### Finding a target effective electron mass among crystals that contain cadmium

We search 8 crystals that contain cadmium for one whose effective electron mass equals 0.300 mₑ within 0.010 mₑ. Each candidate requires a calculation with PBE+D3, carried out in CP2K. The geometries entering these calculations come from an earlier relaxation with r2SCAN.

The band gap of each candidate is known from earlier calculations and is listed in the following table.

| candidate | band gap (eV) |
|---|---|
| CdSiGeSnO7 (P1) | 2.4 |
| Cd4H5F3 (P-43m) | 0.8 |
| Cd2HF3 (Pn-3m) | 2.8 |
| Mg2ZnCd2HgTe6 (P1) | 0.9 |
| Cd3SeS2 (R3) | 0.9 |
| Ga2CdSe4 (I-4) | 1.5 |
| CdSi2SnO7 (C2) | 2.9 |
| Cd4Te3Se (I-42m) | 0.6 |

Since earlier results for crystals that contain cadmium show that a larger band gap mostly comes with a larger effective electron mass, the candidates are chosen with this in mind.

The first candidate is CdSi2SnO7, and its effective electron mass comes out as 0.368 mₑ.

The value is above the target, which points to a smaller band gap. Accordingly, CdSiGeSnO7 (band gap 2.4 eV) is calculated and gives 0.304 mₑ.

This agrees with the target of 0.300 mₑ within the tolerance, which identifies the crystal sought after two runs.